Task: find the pressure at which the band gap of MgGeO3 (R-3) reaches 3.79 eV, within 0.02 eV. We answer this with revPBE+D3(BJ) calculations in CP2K 2026.2. You can run the calculation at 0, 1.5, 3 and 6 GPa, but at no other setting.

Run 1 is at 6 GPa. We get 4.02 eV. The first run used the setting at one end of the range, and its value is too high. Only settings on one side are left. The next run uses 1.5 GPa. It gives 3.78 eV. The result is within the tolerance. The search is done.